The pressure at which Zn2Al3InO8 (R-3m) reaches the lattice parameter c I was after

For Zn2Al3InO8 (R-3m), I searched for the pressure that sets its lattice parameter c to 14.595 Å, within 0.010 Å, using PBEsol in GPAW. The settings available to me were limited to 0, 4, 8 and 12 GPa.

The first calculation, at 0 GPa, comes out at 14.819 Å. So far the value was too high. It is well established that pressure usually shortens the lattice parameters, so the next setting to try was 4 GPa, and it gave 14.733 Å. By a straight line through the last two points, the target should lie around 10.4 GPa. At 12 GPa, the nearest setting, the result is 14.590 Å. That meets the target: at 12 GPa, the value is 14.590 Å, after three runs in total.